Exercise: which of 9 crystals that contain carbon has a minimum direct gap of 1.865 eV, within 0.100 eV? The minimum direct gap is calculated one candidate at a time with PBE+D3 in CP2K.

From earlier calculations, the candidates have the following volume per atom:

| candidate | structure | volume per atom (Å³) |
|---|---|---|
| Ag2CO3 | P2_1/m | 12.969 |
| CO2 | Fddd | 8.267 |
| SiPbC2 | P6_3mc | 14.413 |
| CuCSN | R3m | 16.974 |
| Sn2PbC3 | P3m1 | 17.080 |
| Si5SnC6 | P3m1 | 11.293 |
| SiC | R-3m | 10.955 |
| SiC3 | P3m1 | 8.084 |
| CuCNO | R3m | 12.591 |

In earlier results for crystals that contain carbon, crystals with a larger volume per atom mostly have a smaller minimum direct gap. This rule, which applies to crystals that contain carbon, directs the search.

For SiC3, the first candidate, the calculation gives 3.546 eV. The result exceeds the target. We therefore choose CuCNO, whose volume per atom is larger (12.591 Å³), and obtain 1.886 eV. The result meets the target of 1.865 eV, so this is the crystal that was looked for.